The aim is to identify, among 8 films that contain potassium, a crystal whose ionisation energy is 6.92 eV within 0.20 eV. Candidates are calculated sequentially with PBE, using GPAW 26.7.0. The band gap of each candidate is known from earlier calculations and is listed below.

```
candidate,crystal structure,film,band gap (eV)
K2SiF6(110),Fm-3m,5.8 Å,6.7
KNaCl2(11-20),R-3m,8.5 Å,4.4
KClO3(100),Pnma,20.7 Å,5.3
KLi2PS4(100),I-42m,6.5 Å,2.7
KMgSb(100),P4/nmm,4.8 Å,1.1
KNaY2F8(11-20),–,"8 Å, Na at the surface",6.4
Rb2KScH6(110),Fm-3m,9.7 Å,2.7
KH(001),–,"11 Å, K at the surface",3.1
```

Within films that contain potassium, earlier results associate a larger band gap mostly with a higher ionisation energy, which guides the choice.

1. The first candidate is KH(001), with a calculated ionisation energy of 3.84 eV.
2. This is below the target, so a crystal with a larger band gap is taken next: K2SiF6(110), with a band gap of 6.7 eV. It gives 8.21 eV.
3. Joining the two latest results by a straight line gives a band gap of roughly 5.6 eV for the target. Among those left, KClO3(100), with 5.3 eV, lies nearest. Its result is 6.51 eV.
4. As the result lies below the target, KNaY2F8(11-20) is chosen next for its larger band gap of 6.4 eV. It yields 7.93 eV.

With a target of 6.92 eV, the search yields no match after four runs. The results and the guiding rule indicate a band gap between 5.3 eV and 6.4 eV for the wanted crystal, but the untried candidates all lie outside this interval. The result nearest to it was that of KClO3(100), 6.51 eV.